**Finding a crystal with a chosen density among crystals with the cubic perovskite structure that contain oxygen**

I want to find, among 12 crystals with the cubic perovskite structure that contain oxygen, one with a density of 9.189 g/cm³, within 0.200 g/cm³. I compute the candidates one after another with SevenNet-l3i5 in SevenNet.

The candidates and their known mean atomic masses:

\begin{tabular}{lr}
\hline
candidate & mean atomic mass (u) \\
\hline
BaNbO3 & 55.65 \\
BaRuO3 & 57.28 \\
RbNbO3 & 45.27 \\
PbZrO3 & 69.28 \\
CaZrO3 & 35.86 \\
PbBiO3 & 92.84 \\
EuTiO3 & 49.56 \\
AlGaO3 & 28.94 \\
GaBiO3 & 65.34 \\
NiBiO3 & 63.13 \\
SrHfO3 & 62.82 \\
HfGeO3 & 59.82 \\
\hline
\end{tabular}

Among crystals with the cubic perovskite structure that contain oxygen, a higher mean atomic mass has mostly gone with a higher density in earlier results. I let this guide my choice. I start with BaNbO3. Its density comes out as 6.444 g/cm³. The value is below the target. I move to PbZrO3, whose mean atomic mass is higher (69.28 u), and obtain 7.710 g/cm³. Drawing a straight line through the last two results gives a mean atomic mass of about 85.20 u for the target. Of those left, PbBiO3 is closest, at 92.84 u. The result is 9.242 g/cm³. With this crystal the target is met, and I end the search after three runs.